# Finding the share of O replaced by S that gives CaZnO2 (Pmmn) a target formation energy

Using WC in SIESTA, the share of O replaced by S was adjusted from run to run to bring the formation energy of CaZnO2 (Pmmn) to −2.3060 eV/atom, within 0.0400 eV/atom. The available settings are limited to 0, 25, 50, 75 and 100 %.

The first run, at 50 %, gives −1.6220 eV/atom.

The value is above the target. With only one point the direction is unclear, so 0 % is tried next, giving −2.2935 eV/atom. As this is close enough to the target of −2.3060 eV/atom, no further runs were needed.